The goal is an effective electron mass of 0.78 mₑ, within 0.03 mₑ, found among 16 crystals that contain arsenic. The effective electron mass of each candidate is calculated in turn with PBEsol in VASP 6.6.1. Before the calculations, each structure was relaxed with PBE. Earlier calculations give the band gap for each candidate:

| candidate | band gap (eV) |
|---|---|
| Al5GaInAs6P (Cm) | 1.065 |
| K2TaAsO6 (Fm-3m) | 1.617 |
| ScAlAs2 (R3m) | 1.267 |
| Al4As3PO16 (I-4) | 4.206 |
| TaAg2AsO6 (R-3) | 1.281 |
| Tl3AsSe2S (Cm) | 0.843 |
| Li2TaAsO6 (R3) | 2.651 |
| Al2AsPO8 (I-4) | 4.395 |
| Al4In2As5P (Cm) | 1.029 |
| K4Na2Al2As3P (Cm) | 1.051 |
| AlGa4As5 (I-4m2) | 0.391 |
| Al3Ga2As5 (R3m) | 0.798 |
| Zr2Fe2AsI (R3m) | 0.504 |
| Na3AsS4 (P-42_1c) | 1.431 |
| Cs2AgAsCl6 (Fm-3m) | 1.203 |
| Zn3As2O8 (C2/c) | 2.212 |

In earlier results for crystals that contain arsenic, the effective electron mass was mostly larger where the band gap was larger. This helps decide which candidate to try.

First up is Cs2AgAsCl6, with an effective electron mass of 0.33 mₑ.

The value falls short, so we pick Li2TaAsO6, with a larger band gap of 2.651 eV. Its result is 0.72 mₑ.

That is too low, so next is a crystal with a larger band gap. This is Al4As3PO16, at 4.206 eV, and it gives 0.67 mₑ.

Al4As3PO16 went the wrong way, which shows that the band gap alone does not settle it. Since the result is too low, we turn to Al2AsPO8, which has a larger band gap (4.395 eV). It gives 0.76 mₑ.

Found it after four runs. The search ends.